We look for the strain along [010] under uniaxial stress at which Ta2Ni5Pd5 (Pmmm) has a volume per atom of 13.227 Å³. A deviation of up to 0.005 Å³ is accepted. Each run is a PBEsol calculation with VASP. Only the settings -3, -2, -1 and 0 % are available for runs.

Run 1 is at -2 % and gives 13.165 Å³.

The search stands at a value that is too low. It is known that stretching a crystal usually gives it more volume. Following that, the next setting is -1 %. It gives 13.196 Å³.

A straight line through the last two runs reaches the target at about 0.0 %. The nearest available setting is 0 %, which gives 13.229 Å³.

The result falls within the tolerance. The search is done, with three runs in total.